**Finding the pressure that sets the lattice parameter c of BaSrZr2S6 (P-6m2)**

Which pressure brings the lattice parameter c of BaSrZr2S6 (P-6m2) to 6.05 Å? We accept results within 0.02 Å. Each run is done with VASP at the PBE level. Only the settings 0, 2, 4 and 8 GPa are available for runs.

We start at 8 GPa. The result is 5.98 Å.

The search stands at a value that is too low. It is known that pressure usually shortens the lattice parameters. Following that, the next setting is 4 GPa. It gives 6.10 Å. The target of 6.05 Å lies between the results for 4 GPa and 8 GPa. These two settings are neighbours. Neither result falls within the tolerance. The nearest is 4 GPa, at 6.10 Å. A linear estimate puts the matching setting at about 5.7 GPa.